# Search among crystals of space group P-3m1 for a given maximum zone-centre phonon frequency without LO shift

The task is to find which of 13 crystals of space group P-3m1 has a maximum zone-centre phonon frequency without LO shift of 230.17 cm⁻¹, within 20.00 cm⁻¹. Single-candidate runs with r2SCAN in the unnamed code are used.

The candidates and their bulk modulus, taken from earlier calculations:

| candidate | bulk modulus (GPa) |
|---|---|
| TaNb2C3 | 320.2 |
| CuAuSn2 | 89.6 |
| ZrHf2C2N | 249.1 |
| HfTi2C3 | 252.7 |
| YGa2N3 | 199.5 |
| NiPdSn2 | 121.4 |
| Zr2HfCN2 | 248.2 |
| Hf2TiC3 | 247.1 |
| Zr4Al2CN | 138.6 |
| AlInCu2O4 | 157.5 |
| TaMo2 | 250.4 |
| CuAgSn2 | 75.2 |
| In2CuAu | 84.7 |

Trend for crystals of space group P-3m1 from earlier results: higher bulk modulus, mostly higher maximum zone-centre phonon frequency without LO shift. The search follows this trend.

The search begins with Hf2TiC3, for which the calculated maximum zone-centre phonon frequency without LO shift is 689.78 cm⁻¹. Above target, so the next choice is CuAuSn2, with a lower bulk modulus of 89.6 GPa. It yields 203.88 cm⁻¹. Since the result falls short of the target, the search turns to NiPdSn2, whose bulk modulus is higher, at 121.4 GPa. Its result is 238.69 cm⁻¹. This is within the tolerance of the target, so this crystal is the one sought.